## Finding the strain along [010] under uniaxial stress at which ZrS3 (P2_1/m) reaches a given uniaxial stress

Consider ZrS3 (P2_1/m). Calculations with HSE06+D3(BJ) in the unnamed plane-wave code are used to find the strain along [010] under uniaxial stress at which its uniaxial stress equals 4.22 GPa, to within 0.50 GPa. We are restricted to the settings -3, -1.5, +1.5 and +3 %, and no other runs can be performed.

The first run, at +1.5 %, gives 2.25 GPa.

So far the value is too low. Since more stretching needs more tensile stress, the next setting should lie on the side that corrects this, and we therefore try +3 %, which gives 4.30 GPa. This falls within the tolerance, and with it the search ends after two runs in all.